The question was at which strain along [1-100] under uniaxial stress the minimum direct gap of Ga2In6Se5S3 (P3m1) would reach 1.249 eV, within 0.020 eV, and we answered it with HSE06@PBE calculations in GPAW. We did not relax the structures in these runs. That had been done beforehand with PBE+D3(BJ). Only the settings -3, -1.5, 0, +1.5 and +3 % are admissible for the calculations.

Our first try was at 0 %, which came out at 1.095 eV. The value so far was too low. One point could not tell us the direction, so a second run at -3 % was needed, and it gave 1.288 eV.

The target lay between the results at -3 % and 0 %, so the next run was at -1.5 %, between the two. It gave 1.199 eV. In the end no setting worked. The target of 1.249 eV lay between the results for -3 % and -1.5 %, which were neighbours, but neither result fell within the tolerance. The closer one was -3 %, with 1.288 eV. A straight line between the two results reached the target at about -2.3 %.